Selection among crystals of space group Pmm2 that contain oxygen by formation energy

Among 11 crystals of space group Pmm2 that contain oxygen, which one has a formation energy of -2.27 eV/atom, to within 0.08 eV/atom? Candidates are calculated one after the other with PBE+D3(BJ) in VASP. Values of the volume per atom from earlier calculations are available for each candidate and are shown in the table below.

| candidate | volume per atom (Å³) |
|---|---|
| Sr2ZrGeO6 | 12.931 |
| AlCuSeO | 18.440 |
| ZrHfNb2O8 | 10.824 |
| TiCdCl2O2 | 18.147 |
| AlAuSeO | 17.189 |
| TiHgCl2O2 | 18.464 |
| V2BrClO2 | 16.911 |
| ZrHfGe2O8 | 10.676 |
| YBiO3 | 16.567 |
| AlAgSeO | 23.827 |
| AlBiO3 | 12.267 |

In earlier results for crystals of space group Pmm2 that contain oxygen, those with a larger volume per atom have mostly shown a higher formation energy. The search makes use of this relation when selecting candidates. Starting with TiHgCl2O2, the result obtained is -1.62 eV/atom. Being above the target, this result points to a crystal with a smaller volume per atom. YBiO3, whose volume per atom is 16.567 Å³, gives -2.32 eV/atom. With this result the search is complete after two runs. The crystal matches -2.27 eV/atom within the tolerance.